**The electron affinity of WS2 (P6_3/mmc) as a function of number of layers**

The aim of this series is to determine at which number of layers the electron affinity of WS2 (P6_3/mmc) reaches 3.60 eV, within 0.01 eV. Calculations with PBE in PySCF are used to answer this. Structural relaxation had been carried out in advance with PBE+D3(BJ), and the resulting geometries were used as given. Calculations can be carried out only at the following settings: 1, 2, 3 and 4 layers.

The initial run was made at 3 layers and produced 3.83 eV.
This value is too high, and a single run does not show in which direction to proceed. A second run was therefore made at 1 layer, giving 3.60 eV.
This lies within the tolerance of the target, and the search is concluded after two runs.